### Search for a prescribed minimum direct gap among crystals that contain silicon

Which of 11 crystals that contain silicon has a minimum direct gap of 5.875 eV, within 0.300 eV? We calculate the minimum direct gap one candidate at a time with HSE06 in VASP. All crystal structures had been relaxed with PBE prior to these calculations.

For guidance, the mean atomic mass of each candidate is listed:

\begin{tabular}{lrr}
\hline
candidate & structure & mean atomic mass (u) \\
\hline
Ru4Si3Ge & R3 & 70.1 \\
Si5SnC6 & Pm & 27.6 \\
WSi2PbO8 & Pm & 47.9 \\
ZrHfSi2O8 & I-4m2 & 37.8 \\
HfSiO4 & F-43m & 45.1 \\
SiGe5 & P-62m & 65.2 \\
SiO2 & C2/c & 20.0 \\
Al2SiGeO7 & Cm & 24.2 \\
Si2CO6 & C2 & 18.2 \\
MgSiN2 & Pna2\_1 & 20.1 \\
Si3SnO8 & C2 & 27.6 \\
\hline
\end{tabular}

For crystals that contain silicon, earlier results link a higher mean atomic mass mostly to a smaller minimum direct gap. This guides the selection.

1. Si3SnO8 is tried first, with a minimum direct gap of 5.270 eV.
2. The value is too low. Al2SiGeO7, with a lower mean atomic mass (24.2 u), gives 5.359 eV.
3. Too low. A lower mean atomic mass is needed, so MgSiN2 (mean atomic mass 20.1 u) is calculated, giving 5.809 eV.

With this result, the crystal matching 5.875 eV is found.